## Locating a specified formation energy among crystals of space group P4/mmm

The task is to find which of 8 crystals of space group P4/mmm has a formation energy of -2.28 eV/atom, within 0.10 eV/atom. The formation energy is calculated for one candidate at a time with MS-B86bl in VASP 6.6.1.

Earlier calculations give the mean nearest-neighbour distance of each candidate, listed below.

```
candidate  mean nearest-neighbour distance (Å)
SrMgO2                                  2.4255
SrCdO2                                  2.4878
BaSrO2                                  2.7077
TaW2Mo3                                 2.7362
TaNb2Mo3                                2.7792
Ti2TaMo3                                2.7461
AlInSe2                                 2.8391
SrCaO2                                  2.5309
```

Among crystals of space group P4/mmm, a larger mean nearest-neighbour distance mostly goes with a higher formation energy, according to earlier results. This guides the choice of candidates. For SrCdO2, the first candidate, the result is -1.72 eV/atom. The result is too high, so the next candidate has a smaller mean nearest-neighbour distance: SrMgO2, with 2.4255 Å. It gives -2.26 eV/atom. This crystal is the one that was looked for, and the search ends after two runs.